### Which biaxial strain in the (100) plane gives SnO2 (rutile) the band gap we want?

Using r2SCAN+rVV10 in the unnamed code, I look for the biaxial strain in the (100) plane at which the band gap of SnO2 (rutile) equals 1.49 eV, within 0.04 eV. I can only run the calculations at -3, -1.5, 0, +1.5 and +3 %, so the answer must be picked from these settings.

I start at +1.5 % and get 1.66 eV.

Since the result is too high and one run shows no direction, I add a run at -1.5 %. It gives 2.00 eV.

The linear estimate from the last two runs is about +3.0 %. I use +3 %, the nearest available setting, which gives 1.49 eV.

That is within the tolerance, which ends the search.